To find a crystal among 11 crystals that contain boron whose volume per atom is 12.92 Å³, within 0.40 Å³, we run PBE calculations in VASP for one candidate at a time. For each candidate, the mean atomic mass is known in advance, as listed here.

```
candidate       mean atomic mass (u)
Ru4B (C2/m)                       83
PbB (P4/nmm)                     109
Cs2B3 (P-3m1)                     60
Sc3BP2 (P-4m2)                    35
Si2B3 (P-4m2)                     18
SiB (Cmmm)                        19
Si3B4 (P6/mmm)                    18
Be3B (P-6m2)                       9
BP2 (P2/m)                        24
SiB2 (Pn-3m)                      17
Hf2B (P6/mmm)                    123
```

The choice is guided by a trend seen in earlier results for crystals that contain boron: a higher mean atomic mass mostly comes with a larger volume per atom. A first calculation for SiB yields a volume per atom of 10.67 Å³. Since the result is too low, we move to Sc3BP2, whose mean atomic mass of 35 u is higher. Its result is 16.33 Å³. Joining the two most recent results by a straight line, the target should lie at a mean atomic mass of roughly 25 u. We therefore try BP2 (24 u) and obtain 14.04 Å³. Here the search comes to an end without success. According to the guiding rule and the values computed so far, the wanted crystal should have a mean atomic mass from 19 u to 24 u, but no untried candidate lies in that range. The nearest result was that of BP2, 14.04 Å³.